Which of the films with (001) faces that contain oxygen had the wanted surface energy

Among 9 films with (001) faces that contain oxygen, one was sought with a surface energy of 1.11 J/m², within 0.03 J/m². The rigid-ion Morse calculations, run in LAMMPS 22 Jul 2025, took one candidate at a time.

Below are the candidates together with their mean nearest-neighbour distance, as found in earlier calculations.

| candidate | crystal structure | film | mean nearest-neighbour distance (Å) |
|---|---|---|---|
| Mg3Zn2O5(001) | Immm | 22.5 Å | 2.08 |
| ZrSiO4(001) | I4_1/a | 7.8 Å | 1.72 |
| NiO(001) | rock salt | 8.4 Å | 2.09 |
| ScAlO3(001) | C2/m | 12.8 Å | 1.89 |
| SrO(001) | rock salt | 10.4 Å | 2.57 |
| MnO(001) | rock salt | 11.1 Å | 2.22 |
| SrMgO2(001) | Pnma | 11.4 Å | 2.10 |
| TiGeO4(001) | P-42_1m | 5.9 Å | 1.74 |
| MgO(001) | rock salt | 12.8 Å | 2.12 |

This rule held for films with (001) faces that contain oxygen in earlier results: those with a larger mean nearest-neighbour distance mostly had a lower surface energy. It shaped the order of the search.

1. The first candidate was ZrSiO4(001), with a surface energy of 1.72 J/m².
2. With the result too high, the next pick was NiO(001), whose mean nearest-neighbour distance was larger at 2.09 Å. It gave 1.11 J/m².

That was close enough to 1.11 J/m², so this crystal was the one the search had been looking for. It took two runs.